At what biaxial strain in the (10-10) plane does the volume per atom of Si2GeSn3 (P3m1) come to 27.498 Å³, to within 0.020 Å³? I looked for it with GFN1-xTB, run in tblite. I can only run it at -1, -0.5, 0, +0.5 and +1 %.

The first run, at 0 %, gives 27.704 Å³. Right now the value is too high. Since stretching a crystal usually gives it more volume, I moved to -0.5 %. The value there is 27.572 Å³. The linear estimate from the last two runs is about -0.78 %. I used -1 %, the closest setting, and got 27.448 Å³. The target of 27.498 Å³ lies between the results for -1 % and -0.5 %. These two are neighbouring settings. Neither result is within the tolerance. The closer one is -1 %, with 27.448 Å³. A straight line between the two results would reach the target at about -0.80 %.

Below are all the runs I just described, in the order they were made.

\begin{tabular}{lr}
\hline
strain (\%) & volume per atom (Å³) \\
\hline
0 & 27.704 \\
-0.5 & 27.572 \\
-1 & 27.448 \\
\hline
\end{tabular}